# Finding the biaxial strain in the (001) plane that gives Zn2AsBr (P2) a target volume per atom

I look for the biaxial strain in the (001) plane at which the volume per atom of Zn2AsBr (P2) comes to 22.15 Å³, within 0.05 Å³, using PBE+D3(BJ) in VASP. My calculations cover -1.6, -0.8, 0, +0.8 and +1.6 % and nothing else.

The first run, at 0 %, gives 22.66 Å³. The last result was too high. Since stretching a crystal usually gives it more volume, the target lies toward −0.8 %, and that run gave 22.41 Å³. A straight line through the last two runs reaches the target at about −1.63 %. The nearest available setting is −1.6 %, which gives 22.16 Å³. That is close enough to the target of 22.15 Å³, and the search ends here.

For reference, here are all of these runs in the order in which I carried them out.

| strain (%) | volume per atom (Å³) |
|---|---|
| 0 | 22.66 |
| −0.8 | 22.41 |
| −1.6 | 22.16 |